My aim was to find the biaxial strain in the (0001) plane for which the mean nearest-neighbour distance of MgSiAsP (R3m) comes to 2.373 Å with an accuracy of 0.002 Å. I did this with PBEsol in GPAW. I could only run the calculations at -3, -1.5, 0, +1.5 and +3 %.

I started at 0 % and got 2.350 Å.

Because stretching a crystal usually moves its atoms apart, and my value was too low, I tried +1.5 % next and obtained 2.361 Å.

The straight line through the two most recent points meets the target at about +3.1 %, so I chose +3 % as the nearest possible setting. This gave 2.373 Å.

The result is within the tolerance, which ended the search after three runs.